For FeCoSi4 (R-3m), the task is to locate the strain along [1-100] under uniaxial stress that gives a density of 4.858 g/cm³, with a tolerance of 0.004 g/cm³. The runs are done with PET-OMat-S in UPET. It is worth keeping in mind that the runs are limited to a fixed set of settings, namely -2.4, -1.2, 0, +1.2 and +2.4 %.

A first calculation at 0 % yields 4.838 g/cm³. Our current result is too low. We know from physics that stretching a crystal usually lowers its density. This points to -1.2 % as the next setting, and the calculation gives 4.856 g/cm³. The result therefore meets the target of 4.858 g/cm³ within the tolerance, and we end the search.